At what biaxial strain in the (001) plane does InP (zinc blende) reach a band gap of 0.566 eV, within 0.004 eV? Calculations with PBEsol in VASP can answer that, as follows. Only the following settings can be run: -0.75, 0, +0.75 and +1.5 %.

I started at +0.75 %, which gives 0.481 eV.

That is too low, and from one run alone it is not clear which way to go, so a second run is made at 0 %. It gives 0.566 eV.

This result is close enough to 0.566 eV, and the search ends after two runs.